Calculations with PET-MAD-S 1.6 in UPET are used to find the biaxial strain in the (11-20) plane at which the density of Zn3SeS2 (P3m1) equals 4.630 g/cm³ to within 0.010 g/cm³. Within this work, runs are possible at -2.4, -1.2, 0, +1.2 and +2.4 % and at no other settings.

At +1.2 %, the first run yields 4.485 g/cm³. It is known that stretching a crystal usually lowers its density. With the present value too low, the next run therefore uses -1.2 %, which yields 4.625 g/cm³. The tolerance is satisfied at this point, which concludes the search.